The question was at which strain along [111] under uniaxial stress the uniaxial stress of InP (zinc blende) would reach -1.210 GPa, within 0.200 GPa, and we answered it with SevenNet-l3i5+D3(BJ) calculations in SevenNet 0.13.0. Only the settings -2.4, -1.2, +1.2 and +2.4 % are admissible for the calculations.

The first run, at -2.4 %, gave -2.285 GPa.

Since more stretching needs more tensile stress, and our value was too low, we went to +1.2 % next. It came out at 1.261 GPa.

A straight line through the last two runs reached the target at about -1.3 %. The nearest setting available was -1.2 %, and it gave -1.198 GPa.

This was close enough to -1.210 GPa, so no further runs were needed.